Here I looked for the strain along [100] under uniaxial stress that gives Lu2TaNbO8 (P2) a minimum direct gap of 3.766 eV, allowing a deviation of 0.006 eV. All runs used PBE in VASP 6.6.1. One thing to be aware of is that the setting cannot be varied freely. Runs are possible at -2.25, -1.5, -0.75 and 0 % and at no other values.

Starting at 0 %, the value is 3.744 eV. Starting at an extreme setting has a useful consequence here: the value was too low, so every remaining candidate lies on the same side. The next run used -1.5 % and returned 3.769 eV. That is close enough to 3.766 eV, so no further runs were needed. An interpolation between the runs puts exactly 3.766 eV at about -1.320 %.